Locating the strain along [110] under uniaxial stress at which ZrCo2Si2 (I4/mmm) attains a prescribed volume per atom

Calculations with LDA in CP2K 2026.2 are used to determine the strain along [110] under uniaxial stress at which ZrCo2Si2 (I4/mmm) attains a volume per atom of 12.709 Å³, to within 0.008 Å³. The calculations, however, can be carried out only at the settings -2.25, -1.5, -0.75 and 0 %, and the answer must therefore be sought among these values.

A first calculation at -0.75 % yields 12.758 Å³. It is known that stretching a crystal usually gives it more volume. With the current value too high, this fixes the side on which the search must continue, and the run with -1.5 % returned 12.704 Å³. This lies within the tolerance, and the search ends here.